Search over number of layers for a target band gap in MoTeSe (R3m)

This entry tracks a search over number of layers for MoTeSe (R3m). The target is a band gap of 1.39 eV within 0.07 eV, and each run uses r2SCAN in VASP. Relaxation of the structures was done separately, with r2SCAN+D3(BJ), ahead of these runs. Of all possible settings, only 1, 2, 3 and 4 layers can be used in a run.

First run at 2 layers: 0.74 eV.

This falls short of the target, but a single result does not fix the direction, so the second calculation is placed at 4 layers. It comes out at 0.00 eV.

Next comes 1 layer, on the other side, because the previous step led away from the target. It yields 1.38 eV.

This meets the tolerance. Search finished.